**Adjusting share of I replaced by Br to reach a chosen mean nearest-neighbour distance in CuI (zinc blende)**

This workflow looks for the share of I replaced by Br that brings the mean nearest-neighbour distance of CuI (zinc blende) to 2.470 Å, allowing a deviation of 0.008 Å, and answers the question with PET-MAD-S 1.6 calculations in UPET 0.3.1. No runs can be made between the listed settings, which are 0, 25, 50, 75 and 100 %.

At 0 %, the starting point, the result is 2.603 Å.

With the starting setting at the edge of what is available and its result above the target, the search can only proceed in one direction. It moves to 50 %, where the calculation returns 2.504 Å.

Drawing a straight line through the two most recent results puts the target near 67 %, so the next run uses the closest available setting, 75 %, and obtains 2.475 Å.

With this, the target of 2.470 Å is met within the tolerance, and no further runs are needed.